## Finding the biaxial strain in the (0001) plane at which BaSrPt10 (P6/mmm) has a desired density

Using Quantum ESPRESSO 7.5 with PBE, we searched for the biaxial strain in the (0001) plane that brought the density of BaSrPt10 (P6/mmm) to 15.891 g/cm³, within a tolerance of 0.040 g/cm³. Only the settings -2, -1, 0, +1 and +2 % were available for the calculations.

The starting point was 0 %, with a result of 15.520 g/cm³. It is known that stretching a crystal usually lowers its density. As the current value was too low, -2 % was tried next and yielded 15.915 g/cm³. With this value within the tolerance, the search ended.